Setting the volume per atom of ZrHf (WC type) through control of biaxial strain in the (0001) plane

This section determines the biaxial strain in the (0001) plane at which the volume per atom of ZrHf (WC type) reaches 22.553 Å³, within 0.040 Å³. The answer is obtained from PBEsol calculations in VASP. The available runs are restricted to the settings 0, +1, +2 and +3 %.

The search starts at 0 %, where the result is 22.000 Å³. The last value was too low. Because stretching a crystal usually gives it more volume, the search continued at +1 %, where the value is 22.277 Å³. From the last two runs, a linear estimate puts the target at approximately +2.0 %. The next run is therefore at +2 %, the nearest setting available, and gives 22.552 Å³. This lies within the tolerance, and the search is complete after three runs.